Finding the strain along [001] under uniaxial stress that gives YSc2InN4 (I-4m2) a chosen band gap

We want the strain along [001] under uniaxial stress at which YSc2InN4 (I-4m2) has a band gap of 0.662 eV. A deviation of up to 0.007 eV is acceptable. The calculations use PBEsol in Quantum ESPRESSO. Only the settings -3, -2, -1 and 0 % are open to us.

We begin at 0 %. The result is 0.684 eV. The first run used an extreme setting. Its value is too high. Only settings on one side remain. The next run uses −1 %. It gives 0.665 eV. That result is close enough to the target of 0.662 eV. The search stops here.